### Sr3SbAs (Pm-3m): pressure required for a given minimum direct gap

Target: a minimum direct gap of 0.823 eV within 0.008 eV for Sr3SbAs (Pm-3m). Variable: pressure. Calculations: HSE06, VASP 6.6.1. Before these calculations, the structures had been relaxed with PBEsol. Runs can be made only at 0, 0.5, 1, 1.5 and 2 GPa.

The first run is at 1 GPa and gives 0.867 eV. The result exceeds the target. To find the direction, a second run is made at 0 GPa, giving 0.786 eV.

Estimate (straight line, last two runs): 0.46 GPa. Available setting closest to it: 0.5 GPa, with 0.828 eV. This is within the tolerance, and the search ends.

Summary of runs in the sequence carried out:

```
pressure (GPa)  minimum direct gap (eV)
1                                 0.867
0                                 0.786
0.5                               0.828
```